Search over share of S replaced by Se for a given formation energy of Li2GeS3 (Cc)

The question addressed here is at which share of S replaced by Se the formation energy of Li2GeS3 (Cc) comes to -0.7973 eV/atom, allowing a deviation of 0.0020 eV/atom. Calculations with PBE, run in GPAW, are used to answer it. Calculations in this data set can be run only at 0, 33.3, 66.7, 83.3 and 100 %, and no intermediate settings are available.

Starting at 83.3 %, the value obtained is -0.8026 eV/atom. The value is below the target. Since one run alone does not tell in which direction to go, a second one follows at 66.7 %, giving -0.8131 eV/atom. The last step went the wrong way, so the next run is made on the other side, at 100 %, and gives -0.7942 eV/atom. Between the neighbouring settings 83.3 % and 100 % the result passes the target of -0.7973 eV/atom, but neither of them lands within the tolerance, and no setting satisfies the search. The nearest result belongs to 100 %, with -0.7942 eV/atom. Interpolating linearly between the two gives an estimate of about 94 %.